## Matching a target minimum direct gap among crystals that contain selenium

The search covers 13 crystals that contain selenium. The goal is a minimum direct gap of 1.3 eV, within 0.1 eV. Each candidate is calculated in turn with HSEsol in VASP. The structures were not relaxed with the method used here. They were relaxed with LDA first. The candidates and their known mean atomic mass are as follows:

```json
[
  {"candidate": "Zn6TeSe5", "structure": "R3", "mean atomic mass (u)": 76.2},
  {"candidate": "ZnHgSe2", "structure": "P-4m2", "mean atomic mass (u)": 106.0},
  {"candidate": "CdHgSeS", "structure": "R3m", "mean atomic mass (u)": 106.0},
  {"candidate": "Zn6Te2SeS3", "structure": "P3m1", "mean atomic mass (u)": 68.6},
  {"candidate": "Zn4TeSe3", "structure": "Cm", "mean atomic mass (u)": 78.3},
  {"candidate": "Cd2TeSe", "structure": "P3m1", "mean atomic mass (u)": 107.8},
  {"candidate": "Na2H2SeO", "structure": "Pm", "mean atomic mass (u)": 23.8},
  {"candidate": "Sc2ZnSe2S2", "structure": "Cmm2", "mean atomic mass (u)": 53.9},
  {"candidate": "Pb4TeSe3", "structure": "Imm2", "mean atomic mass (u)": 149.2},
  {"candidate": "HgCdSe2", "structure": "P-4m2", "mean atomic mass (u)": 117.7},
  {"candidate": "Cd6Te2SeS3", "structure": "P3m1", "mean atomic mass (u)": 92.1},
  {"candidate": "ZnGa2Se2S2", "structure": "Cmm2", "mean atomic mass (u)": 61.0},
  {"candidate": "Mg6Te2SeS3", "structure": "P3m1", "mean atomic mass (u)": 48.0}
]
```

For crystals that contain selenium, earlier results link mean atomic mass and minimum direct gap. A higher mean atomic mass usually comes with a smaller minimum direct gap. The next candidate is chosen on this basis.

The first calculation, for Mg6Te2SeS3, gives 2.3 eV. The result is above the target, so a crystal with a higher mean atomic mass comes next. This is Zn4TeSe3, with 78.3 u. Its result is 2.0 eV. A linear estimate from the last two results gives a mean atomic mass of about 149.0 u. The nearest remaining candidate is Pb4TeSe3, with 149.2 u. Its result is 1.3 eV. This crystal matches the target. The search ends after three runs.